One at a time, 11 crystals that contain silicon are calculated with r2SCAN+rVV10 in VASP 6.6.1 until one has an effective electron mass of 0.49 mₑ, within 0.01 mₑ. Relaxation of the structures was done separately, with PBE. The table lists the minimum direct gap of each candidate from earlier calculations.

| candidate | minimum direct gap (eV) |
|---|---|
| Cd2SiSnN4 (Pc) | 0.9 |
| Zr5SiN8 (F-43m) | 1.3 |
| SiGeO4 (C222_1) | 4.9 |
| TiSi3C4 (P3m1) | 1.6 |
| Hf5SiN8 (F-43m) | 1.6 |
| SiO2 (P3_121) | 6.4 |
| Ba2HfSi2O8 (P4bm) | 4.9 |
| Si2CO6 (C222) | 6.5 |
| SiCO4 (P4/nbm) | 1.9 |
| CdSi2SnO7 (C2) | 3.3 |
| SiGeSn2O8 (Pm) | 1.8 |

For crystals that contain silicon, earlier results link a larger minimum direct gap to a larger effective electron mass in most cases, which guides the choice of candidate.

The search starts with SiGeSn2O8: 0.24 mₑ. Too low. Moving to a larger minimum direct gap, the next candidate is Ba2HfSi2O8 (4.9 eV), which yields 0.50 mₑ. Being close enough to 0.49 mₑ, this crystal ends the search.